This section looks for a crystal among 13 crystals that contain phosphorus whose estimated Vickers hardness is 19.8 GPa, within 0.7 GPa. Candidates are calculated one after another with GFN1-xTB in tblite. Each candidate's mean nearest-neighbour distance comes from earlier calculations and is shown in the following table.

| candidate | mean nearest-neighbour distance (Å) |
|---|---|
| Al2Ga3As4P (R3m) | 2.43 |
| AlIn3P3N (P3m1) | 2.39 |
| Al7AsP6 (R3m) | 2.40 |
| Al2Ga2SbP3 (Pm) | 2.42 |
| Al3AsP2 (Imm2) | 2.39 |
| Al4SbP3 (P-43m) | 2.41 |
| AlGaIn2P4 (P3m1) | 2.47 |
| Ga3InAs2P2 (Fmm2) | 2.45 |
| Al3AsP2 (I-4m2) | 2.39 |
| B3AsP2 (Pmm2) | 1.99 |
| Ga5SbAs2P2 (R3m) | 2.48 |
| B7As2P3N2 (Imm2) | 1.87 |
| In5AsP4 (R3m) | 2.59 |

The choice of candidates follows a pattern seen in earlier results for crystals that contain phosphorus: a larger mean nearest-neighbour distance mostly comes with a lower estimated Vickers hardness. A first calculation for Al3AsP2 (I-4m2) yields an estimated Vickers hardness of 5.3 GPa. That is too low, so a crystal with a smaller mean nearest-neighbour distance comes next: B7As2P3N2, with 1.87 Å. It gives 20.7 GPa. Too high. The search turns to B3AsP2, whose mean nearest-neighbour distance of 1.99 Å is larger, and finds 20.0 GPa. The search ends here, since this crystal meets the target of 19.8 GPa.